### Zr4Ti2NbN7 (R-3m): in-plane stress against biaxial strain in the (0001) plane

Task: find the biaxial strain in the (0001) plane at which Zr4Ti2NbN7 (R-3m) has an in-plane stress of 4.09 GPa, within 0.40 GPa. The runs use PBE in VASP 6.6.1. We can run the calculation at -1, -0.5, +0.5 and +1 % only.

At +0.5 %, the first run gives 2.05 GPa. At this point the value is too low. The next setting follows from a known fact: more stretching needs more tensile stress. So we take +1 %. This gives 4.02 GPa. Result: +1 % gives 4.02 GPa. This is close enough to 4.09 GPa. In total, two runs were made.